The target is an ionisation energy of 4.4 eV, within 0.2 eV. The candidates are 11 films that contain oxygen. They are calculated one after the other with r2SCAN in VASP 6.6.1. All structures come from an earlier relaxation with PBE. For each candidate, the band gap is known from earlier calculations. The table shows these values.

\begin{tabular}{lrrr}
\hline
candidate & crystal structure & film & band gap (eV) \\
\hline
LiGaO2(110) & P4/mmm & 6.4 Å & 1.029 \\
ZrO2(100) & Pca2\_1 & 10.6 Å & 4.189 \\
BaFe2P2O8(100) & P-1 & 8.1 Å & 0.688 \\
MgO(001) & rock salt & 17.0 Å & 4.262 \\
Li2ZrO3(010) & C2/c & 13.6 Å & 3.374 \\
GeO2(001) & – & 11 Å, O at the surface & 2.557 \\
HfSiO4(110) & I4\_1/amd & 11.7 Å & 5.053 \\
YCrO3(100) & Pnma & 8.4 Å & 1.279 \\
ZnO(001) & rock salt & 13.0 Å & 1.229 \\
Mg2As2O7(110) & C2/m & 5.2 Å & 3.759 \\
Na4IrO4(001) & I4/m & 7.1 Å & 0.770 \\
\hline
\end{tabular}

For films that contain oxygen, band gap and ionisation energy mostly rise together in earlier results. A larger band gap thus points to a higher ionisation energy. This rule is limited to films that contain oxygen.

For the first candidate, ZnO(001), the ionisation energy is 5.4 eV. Since the result is too high, the next choice is BaFe2P2O8(100), with a smaller band gap of 0.688 eV. The calculation gives 4.4 eV. This is within the tolerance. The search is complete.